# Selection of a crystal by volume per atom from crystals of space group Cmmm

Which of 9 crystals of space group Cmmm has a volume per atom of 11.91 Å³, within 0.80 Å³? The volume per atom is calculated with PBE in the unnamed code, one candidate at a time. The following table gives the mean atomic mass of each candidate, known before the search.

| candidate | mean atomic mass (u) |
|---|---|
| BeAl6 | 24.4 |
| Ca3As2 | 54.0 |
| La2ZrO3 | 69.5 |
| Be | 9.0 |
| Sc2As3Se3 | 68.9 |
| Na3Cl2 | 28.0 |
| Na2Ru | 49.0 |
| ZnCdSe4S2 | 69.7 |
| Si3Sb2Te | 75.9 |

The choice of the next candidate follows a trend from earlier results for crystals of space group Cmmm: where the mean atomic mass is higher, the volume per atom is mostly larger as well.

The search starts with Sc2As3Se3, which gives 26.89 Å³. The result exceeds the target. Next comes Na3Cl2, whose mean atomic mass is lower at 28.0 u. Result: 25.26 Å³. Above target, so the next candidate is Be, with a lower mean atomic mass of 9.0 u. It gives 9.79 Å³. The value is too low. The candidate BeAl6 has a higher mean atomic mass, 24.4 u, and its result is 16.94 Å³. Total: four runs. Expected mean atomic mass of the wanted crystal, from the data and the guiding rule: 9.0 u to 24.4 u. No untried candidate lies within these bounds, so the search closes here. The closest result was that of Be, with 9.79 Å³.